For SrRuO3 (cubic perovskite), the pressure is sought at which the net spin moment per atom equals 0.340 μB to within 0.004 μB. The runs are done with PW91 in SIESTA. Structures used here come from an earlier relaxation with PBE. Runs are available only at 0, 3, 6 and 12 GPa.

At 0 GPa, the first result is 0.378 μB.

With the extreme setting, the first result was too high. The search therefore continued on the one remaining side with 6 GPa, which gave 0.339 μB.

This lies within the tolerance of the target, so the search ends.